Which of 11 aluminium-doped crystals that contain copper has a substitution energy of −0.952 eV, within 0.050 eV? We calculated the substitution energy one candidate at a time with PET-OMat-S in UPET 0.3.1.

Earlier calculations provide the distance to the site's neighbours for the candidates, as summarised in the table.

| candidate | crystal structure | defect | mean distance to neighbours (Å) |
|---|---|---|---|
| Cu | fcc | Al-doped, cell of 27 atoms | 2.5679 |
| Cr2CuSe4 | spinel | Al-doped, cell of 28 atoms | 2.4200 |
| Cu2HgGeS4 | I-42m | Al-doped, +1.5% biaxial strain in the (001) plane, cell of 32 atoms | 2.3326 |
| CuAsS | Pnma | Al-doped, cell of 24 atoms | 2.4434 |
| Th8Cd3Cu | P422 | Al-doped, cell of 24 atoms | 2.7984 |
| NiCu2 | fluorite | Al-doped, cell of 24 atoms | 2.4194 |
| GaCuSe2 | P3m1 | Al-doped, cell of 36 atoms | 2.4685 |
| Cu2GeO4 | I4_1/amd | Al-doped, cell of 28 atoms | 1.7973 |
| ZnCu | R-3m | Al-doped, cell of 32 atoms | 2.6452 |
| CuGe2As3 | Cc | Al-doped, cell of 36 atoms | 2.4814 |
| ZnCu2GeSe4 | I-4 | Al-doped, cell of 32 atoms | 2.4485 |

Among aluminium-doped crystals that contain copper, a larger distance to the site's neighbours has mostly gone with a higher substitution energy in earlier results, and this guides which candidate to try.

Starting with Al-doped CuGe2As3, we obtain −0.736 eV. Since the result is too high, we chose Al-doped NiCu2, whose distance to the site's neighbours is smaller at 2.4194 Å, and obtained −0.939 eV. The result falls within the tolerance, so this is the crystal the search was looking for.